Using the unnamed code with PBE, we change the pressure for SiC (wurtzite) until its shortest interatomic distance lies within 0.008 Å of 1.854 Å. Runs can be done only at -2, -1, 0, 3, 7, 15, 30, 50, 75 and 100 GPa.

A first calculation at 0 GPa yields 1.893 Å. The value so far is too high. Since pressure usually brings the atoms closer together, the next setting is 3 GPa, which gives 1.885 Å.

A straight line through the last two results points to roughly 14.6 GPa. We take 15 GPa, the nearest setting available, and get 1.855 Å. The result is close enough to 1.854 Å, and the search ends here.

Below are the runs described above, in order of execution.

| pressure (GPa) | shortest distance (Å) |
|---|---|
| 0 | 1.893 |
| 3 | 1.885 |
| 15 | 1.855 |